# A chosen maximum zone-centre phonon frequency without LO shift sought among crystals of space group Cmcm that contain selenium

For 8 crystals of space group Cmcm that contain selenium, the aim was to find one with a maximum zone-centre phonon frequency without LO shift of 360.52 cm⁻¹, within 20.00 cm⁻¹. The maximum zone-centre phonon frequency without LO shift was obtained one candidate at a time, with PET-OMat-S in UPET.

Known values of the mean atomic mass for all candidates are listed below.

```
candidate  mean atomic mass (u)
CrHSe2                       53
BaCoSeO                      73
BaCdSeO                      86
CoHSe2                       54
VBiSe4                       96
BaNiSeO                      73
BiSbSe4                     108
MgMn2Se3                     62
```

For crystals of space group Cmcm that contain selenium, a higher mean atomic mass has been found in earlier results to go mostly with a lower maximum zone-centre phonon frequency without LO shift. The choice was guided by this.

A value of 602.15 cm⁻¹ was obtained for BaCoSeO, the first candidate. Too high a result was obtained, and the next candidate, BaCdSeO, was picked for its higher mean atomic mass of 86 u. Its result is 521.49 cm⁻¹. The result exceeded the target, and VBiSe4, whose mean atomic mass was 96 u, was chosen for its higher mean atomic mass. It gave 374.50 cm⁻¹. This lies within the tolerance, and the search was stopped after three runs, with this crystal as the result.